The lattice parameter b of CuBiS2 (Pnma) as a function of share of Bi replaced by Sb

For CuBiS2 (Pnma), the lattice parameter b depends on the share of Bi replaced by Sb. We look for the setting that gives 3.763 Å, within 0.006 Å, using PBEsol in the unnamed plane-wave code. Not every setting can be computed. The runs are limited to 0, 25, 50, 75 and 100 %.

We start at 25 %. The result is 3.848 Å. Too high. Since one run gives no direction, the next run is at 0 %, and it yields 3.879 Å.

Following the straight line through the last two runs leads to about 94 %. So the next run is at 100 %, which yields 3.764 Å. This meets the target of 3.763 Å within the tolerance. The search took three runs.

All runs mentioned above are shown in the table below. Their order follows the order of the work.

\begin{tabular}{lr}
\hline
share replaced (\%) & b (Å) \\
\hline
25 & 3.848 \\
0 & 3.879 \\
100 & 3.764 \\
\hline
\end{tabular}